The share of Te replaced by Se is sought at which the formation energy of Bi4AsTe4Br (C2/m) comes to -0.31 eV/atom, to within 0.01 eV/atom. Runs use PET-OMat-S+D3(BJ) with UPET. The answer is limited to the computed settings, which are 0, 25, 50, 75 and 100 %.

At 75 %, the starting point, the result is -0.28 eV/atom. This is too high, and one run does not show which way to go, so a second run is made at 100 %. It gives -0.31 eV/atom. This value is close enough to -0.31 eV/atom, so no further runs are needed. Total: two runs.